# Screening of crystals of space group I4/mmm for a target Fermi velocity

Among 12 crystals of space group I4/mmm, a crystal with a Fermi velocity of 4.491 ×10⁵ m/s, within 0.300 ×10⁵ m/s, is sought. Candidates are calculated one after the other with LDA in GPAW. The structures used here had been relaxed beforehand with PBEsol.

Known values of the mean atomic mass are available for every candidate, as listed here.

```
candidate  mean atomic mass (u)
ZrTa2                       151
Fe3Ni                        57
Cr2Al                        44
Pt2Si                       139
VNi3                         57
Zr2Zn                        83
VAl3                         33
Ga3Au                       102
FePdPt2                     138
Hf2Ag                       155
Fe2PdPt                     103
NiCu3                        62
```

Among crystals of space group I4/mmm, a higher mean atomic mass has mostly been found together with a higher Fermi velocity in earlier results. The choice of the next candidate is guided by this. A first calculation was made for FePdPt2, giving 3.134 ×10⁵ m/s. To bring the result up, a candidate with a higher mean atomic mass is needed. The next calculation is for ZrTa2, with a mean atomic mass of 151 u, and gives 3.638 ×10⁵ m/s. The value is too low. The search moves to a higher mean atomic mass. For Hf2Ag, with 155 u, the result is 4.699 ×10⁵ m/s. This crystal is therefore taken to be the one sought, and the search is concluded after three runs.